Among 10 crystals that contain lead, one with a minimum direct gap of 3.16 eV ± 0.06 eV is to be found. rev-vdW-DF2 calculations in VASP are made for one candidate at a time.

The candidates are listed with their known mean atomic mass.

| candidate | mean atomic mass (u) |
|---|---|
| ZnPbSeS (P6_3mc) | 95.90 |
| SnPbO2 (Imma) | 89.48 |
| Pb3AsPO8 (R3m) | 65.81 |
| GePbO2 (Cmc2_1) | 77.96 |
| PbSe (rock salt) | 143.09 |
| PbO (Cmce) | 111.60 |
| Pb3TeO6 (Cmcm) | 84.52 |
| SnPb3Te2Se2 (Pm) | 144.18 |
| Pb2TeSe (C2/m) | 155.24 |
| PbS (rock salt) | 119.63 |

Previous calculations on crystals that contain lead mostly show a smaller minimum direct gap for those with a higher mean atomic mass. The search was guided accordingly. A first calculation for GePbO2 yields 1.78 eV. The result is below the target. Pb3AsPO8, whose mean atomic mass is lower (65.81 u), is calculated next, and 3.18 eV is obtained. The target of 3.16 eV is met within the tolerance, so this crystal is the one that was looked for.